Which of 11 crystals of space group Cm has a band gap of 0.4 eV, within 0.1 eV? The band gap is calculated for one candidate at a time with r2SCAN in VASP. Prior to these calculations, the structures were relaxed with PBE. The following table gives the mean atomic mass, which is known for all candidates.

| candidate | mean atomic mass (u) |
|---|---|
| Y2Sc3InN6 | 42.6 |
| Al2In4P3N3 | 54.0 |
| Sc2AlIn3N6 | 45.4 |
| Ta2O5 | 63.1 |
| ScAl2N3 | 23.5 |
| TiTa5C2N4 | 86.1 |
| GaInBSb3 | 93.4 |
| Si5Ge6Sn | 57.9 |
| AlGa4P2N3 | 41.0 |
| Sn4TeSeS6 | 72.8 |
| FePtB | 87.2 |

Earlier results for crystals of space group Cm show that those with a higher mean atomic mass mostly have a smaller band gap. This tendency guides the choice among the candidates. We start with GaInBSb3, which gives 0.0 eV. The value falls short of the target, so we turn to a lower mean atomic mass and calculate FePtB (87.2 u), which yields 0.0 eV. With the result below the target, we continue with Sn4TeSeS6, whose mean atomic mass is lower at 72.8 u. It gives 0.5 eV. The search thus ends with this crystal, which meets the target within the tolerance.